Goal: find which of 10 crystals that contain tin has a formation energy of -1.24 eV/atom, within 0.09 eV/atom. We calculate the formation energy one candidate at a time with PBEsol in VASP. Known mean atomic mass values for the candidates:

```
candidate,mean atomic mass (u)
Sn9Pb3O16 (C222),69.5
Ni2Cu3AgSn2 (R3m),81.7
Pd3Sn (Fm-3m),109.5
Zn2Sn2SeS3 (Pm),67.9
Rb4PtSnBr12 (P-3m1),89.7
Sc2PdSnO6 (P-6m2),41.1
CuAu2Sn (P4mm),144.0
Ni3Sn2BiSb (Cm),106.3
Zr2SiSnO8 (Pmmm),38.1
ScTaSn2O6 (P4/mmm),55.9
```

Earlier results for crystals that contain tin show that those with a higher mean atomic mass mostly have a higher formation energy, which helps pick the next candidate. First candidate: Ni2Cu3AgSn2, with a formation energy of 0.02 eV/atom. Too high, so we chose Sc2PdSnO6, with a lower mean atomic mass of 41.1 u. It gives -2.17 eV/atom. From a straight line through the last two results, we'd want a mean atomic mass near 58.3 u. ScTaSn2O6 comes nearest (55.9 u) and gives -2.32 eV/atom. The result for ScTaSn2O6 goes against the guide, so there is more at play than mean atomic mass. We keep going. As the result is too low, Sn9Pb3O16 is taken next, its mean atomic mass of 69.5 u being higher. The calculation gives -1.26 eV/atom. So this crystal is the one the search was after. Done after four runs.